**A search among crystals that contain zirconium for a crystal with a given formation energy**

Which of 15 crystals that contain zirconium has a formation energy of -0.646 eV/atom, within 0.100 eV/atom? We answer this by calculating one candidate at a time with PBEsol in VASP 6.6.1. The following table gives, for each candidate, the mean nearest-neighbour distance as found in earlier calculations.

| candidate | structure | mean nearest-neighbour distance (Å) |
|---|---|---|
| ZrMnAu | C2/m | 2.70 |
| Zr6FeTeS | P-6 | 2.67 |
| Sr2ZrHfO6 | Pmma | 2.16 |
| ZrHf2O6 | C222 | 1.94 |
| Zr3Ta5N8 | Amm2 | 2.21 |
| ZrHfTi2N4 | Pmm2 | 2.17 |
| CaZr2PbO6 | Cmmm | 2.18 |
| Zr2Hf2Si3GeO16 | P-4m2 | 1.74 |
| ZrSi2GeO8 | C2 | 1.67 |
| ZrHfTi2O8 | I-4 | 1.89 |
| Zr2HfTiSe8 | R3m | 2.63 |
| Sr3ZrHf2O9 | P4/mmm | 2.22 |
| ZrTiN | Pmn2_1 | 2.13 |
| BaSrZrPdO6 | F-43m | 2.16 |
| Zr2BC | P-3m1 | 2.37 |

Previous results for crystals that contain zirconium suggest a rule we can use here: a larger mean nearest-neighbour distance mostly comes with a higher formation energy. We pick candidates accordingly.

1. We start with Sr3ZrHf2O9 and obtain a formation energy of -3.436 eV/atom.
2. The value falls short of the target. A candidate with a larger mean nearest-neighbour distance is ZrMnAu (2.70 Å), and its result is -0.133 eV/atom.
3. From a linear estimate through the two most recent results, the target should lie at a mean nearest-neighbour distance of about 2.63 Å. The next candidate is Zr2HfTiSe8, with 2.63 Å, and it gives -1.002 eV/atom.
4. Linear estimate from the last two points: a mean nearest-neighbour distance of about 2.66 Å. The closest remaining candidate is Zr6FeTeS, at 2.67 Å, and it yields -0.722 eV/atom.

The search is complete: this is the crystal we were after, found after four runs.